**Target mean nearest-neighbour distance: candidates among crystals of four elements**

Among 9 crystals of four elements, we look for a mean nearest-neighbour distance of 2.179 Å within 0.030 Å, calculating one candidate after another with LDA in VASP.

The known mean atomic mass of all candidates is listed in the following table.

```
candidate    structure  mean atomic mass (u)
InSb3Te5Se          Pm                 119.7
Hf2TaWO8          Cmmm                  70.8
TiVCo2Si2       P2_1/m                  45.5
Sr2GePbO6        Fm-3m                  55.1
TiNbCN            P3m1                  41.7
CoCu2Ag3Sn6      P-3m1                 101.8
InFeAsN           P3m1                  64.9
Al3In3Sb5As       P3m1                  92.4
Ca4SiI2Br2       P-42m                  66.9
```

The choice is guided by earlier results for crystals of four elements: where the mean atomic mass is higher, the mean nearest-neighbour distance is mostly larger as well. The calculation for Ca4SiI2Br2, the first candidate, yields a mean nearest-neighbour distance of 2.935 Å. This is too high, so the next candidate has a lower mean atomic mass: TiNbCN, with 41.7 u. It gives 2.141 Å. From the last two results, a linear estimate points to a mean atomic mass of roughly 42.9 u. Among those left, TiVCo2Si2 is closest with 45.5 u. It returns 2.322 Å. The search ends without a match. From the results so far and the rule that guided the search, the wanted crystal should have a mean atomic mass between 41.7 u and 45.5 u, but none of the untried candidates lies in that range. The closest result was that of TiNbCN, at 2.141 Å.